**Identifying a crystal with the required density among crystals of three elements**

From a set of 10 crystals of three elements, a crystal with a density of 2.874 g/cm³ is sought, with a tolerance of 0.400 g/cm³. The density is computed for one candidate at a time using r2SCAN in VASP 6.6.1. The known values of mean atomic mass for the candidates are given below.

```
candidate,structure,mean atomic mass (u)
Nb2Co3Ru3,P-4m2,83
LaInAg2,Heusler,117
TaWC2,P4/mmm,97
LaTiO3,P3m1,47
SrCu4As2,R-3m,70
NaPt3B,P6/mmm,124
Cd3Cu4O7,Imm2,50
Mg2NCl,R-3m,25
CrWN2,Pmm2,66
Ca2PdO3,Immm,39
```

The selection of candidates is guided by earlier results for crystals of three elements, in which a higher mean atomic mass mostly goes with a higher density.

The search begins with NaPt3B. Its density is calculated to be 13.880 g/cm³. Since the result exceeds the target, the next candidate should have a lower mean atomic mass. Mg2NCl, at 25 u, is selected and yields 2.935 g/cm³. This crystal is therefore the one sought, and the search ends after two runs.